# Minimum direct gap of Mo2SeS3 (Pmm2) as a function of biaxial strain in the (010) plane

At which biaxial strain in the (010) plane does the minimum direct gap of Mo2SeS3 (Pmm2) come to 1.661 eV, within a tolerance of 0.020 eV? This is established through calculations with HSE06@PBE using GPAW. The crystal structures used in these calculations had previously been relaxed with PBE+D3(BJ). Calculations can be performed only at the following settings: 0, +1.2, +2.4 and +3.6 %.

A first calculation is carried out at +2.4 % and returns 1.509 eV. As the value is too low and the direction of change is not yet known, a second run at +1.2 % is performed, with a result of 1.658 eV. With this result the target of 1.661 eV is met within the tolerance, and the search is complete.